Our question is this: which biaxial strain in the (001) plane brings the strain normal to the plane of MgZnCd6Hg2Te10 (Pm) to -0.7 %, to within 0.2 %? To find out, we run calculations with PET-MAD-S 1.6 in UPET. For this question, the runs are limited to -2, -1, +1 and +2 %. Other settings cannot be computed here.

For a start, we try -1 %, which gives 0.8 %. The value so far is too high. Since a crystal that is stretched in a plane usually gets thinner across it, the next run uses +2 %, and it gives -1.6 %. A straight line through the last two runs reaches the target at about +0.9 %. The nearest setting available is +1 %, and it gives -0.8 %. This result is within the tolerance, and we are done after three runs.